Problem: for CoSi2 (fluorite), which pressure brings the lattice parameter a to 5.203 Å within 0.006 Å? Each trial is an r2SCAN calculation in VASP 6.6.1. The search is restricted to 0, 5, 10 and 15 GPa, since no other settings can be run.

Run 1, at 10 GPa, gives 5.233 Å.

Because pressure usually shortens the lattice parameters, a result that is too high calls for 15 GPa next. It gives 5.199 Å.

This matches 5.203 Å within the tolerance, which ends the search.

An interpolation between the runs gives about 14.41 GPa for exactly 5.203 Å.